Calculations with PET-OMat-S in UPET 0.3.1, done for one candidate at a time, are used to find which of 13 crystals of space group P2_1 has a Young's modulus of 83.8 GPa, within 5.0 GPa.

For each candidate, earlier calculations provide the volume per atom:

<table>
<tr><th>candidate</th><th>volume per atom (Å³)</th></tr>
<tr><td>Pd2Sb2PCl</td><td>21.060</td></tr>
<tr><td>Pt4Si3Ge</td><td>15.748</td></tr>
<tr><td>Ni2Sb2PCl</td><td>18.294</td></tr>
<tr><td>PdRuSi2</td><td>13.491</td></tr>
<tr><td>Pd2Sb2PBr</td><td>21.691</td></tr>
<tr><td>SiSn</td><td>24.337</td></tr>
<tr><td>Pt2Bi3P</td><td>23.802</td></tr>
<tr><td>PdPtSiGe</td><td>16.512</td></tr>
<tr><td>Pd2Sb2PI</td><td>22.795</td></tr>
<tr><td>NiPtSiGe</td><td>14.418</td></tr>
<tr><td>Fe2SbAsS2</td><td>15.587</td></tr>
<tr><td>PdMoSi2</td><td>14.385</td></tr>
<tr><td>FePtSi2</td><td>12.652</td></tr>
</table>

Guiding the choice is a trend seen in earlier results for crystals of space group P2_1: a larger volume per atom mostly goes with a lower Young's modulus. First comes NiPtSiGe, whose Young's modulus comes out as 122.7 GPa. Since the result is too high, the next candidate has a larger volume per atom. PdPtSiGe, with 16.512 Å³, gives 106.1 GPa. Next is Ni2Sb2PCl, with a volume per atom of 18.294 Å³, closest among the remaining candidates to the estimate of 19.325 Å³ from a straight line through the last two results. It gives 83.7 GPa. The target of 83.8 GPa is met within the tolerance by this crystal, and no further candidates are needed.